Band gap of MoTeSe (P-6m2) as a function of biaxial strain in the (0001) plane

Calculations with PBE+D3(BJ) in GPAW are carried out at several settings of biaxial strain in the (0001) plane in order to determine where the band gap of MoTeSe (P-6m2) reaches 0.50 eV, within 0.02 eV. Calculations are available only at the following settings: -2.25, -1.5, -0.75 and 0 %.

An initial calculation at 0 % yields 0.59 eV. With the first run placed at the limit of the range and its value above the target, the choice of direction is fixed. The workflow proceeds to -1.5 %, for which the result is 0.39 eV. Fitting a straight line to the two most recent runs gives an estimate of about -0.67 %. The nearest setting that can be used is -0.75 %, where the result is 0.49 eV. This value agrees with the target of 0.50 eV within the tolerance, so no further run is required.